Screening of crystals of space group P-4m2 for a specified mean nearest-neighbour distance

Among 8 crystals of space group P-4m2, a crystal with a mean nearest-neighbour distance of 1.674 Å, within 0.020 Å, was sought by calculating the mean nearest-neighbour distance of one candidate after another with PET-MAD-S 1.6+D3(BJ) in UPET 0.3.1.

For all candidates, the mean atomic mass is known beforehand, as shown below.

| candidate | mean atomic mass (u) |
|---|---|
| ZnHgS2 | 83 |
| YTaO4 | 56 |
| In2SbAs | 107 |
| Ga2SbAs | 84 |
| MgZnTe2 | 86 |
| Zn2SeS | 60 |
| Al2SbAs | 63 |
| AlBN2 | 16 |

For crystals of space group P-4m2, earlier calculations indicate that the mean nearest-neighbour distance is mostly larger where the mean atomic mass is higher. The search made use of this. The initial candidate, MgZnTe2, has a calculated mean nearest-neighbour distance of 2.676 Å. Too high a value calls for a lower mean atomic mass, so AlBN2, with 16 u, follows and gives 1.687 Å. Its result meets the target of 1.674 Å within the tolerance, which identifies it as the crystal sought.